We look for the share of Cd replaced by Zn that brings the lattice parameter c of Cd5HgS6 (Pm) to 9.48 Å, with a tolerance of 0.03 Å. Each run uses Stillinger-Weber in LAMMPS 22 Jul 2025. Only the settings 0, 20, 60, 80 and 100 % are available for runs.

A first calculation at 80 % gives 9.63 Å.
Too high, and with only one point you cannot tell the direction. The next run, at 100 %, gives 9.47 Å.
The value is within the tolerance, and the search ends after two runs.
If you interpolate between the runs, you get about 98.8 % for exactly 9.48 Å.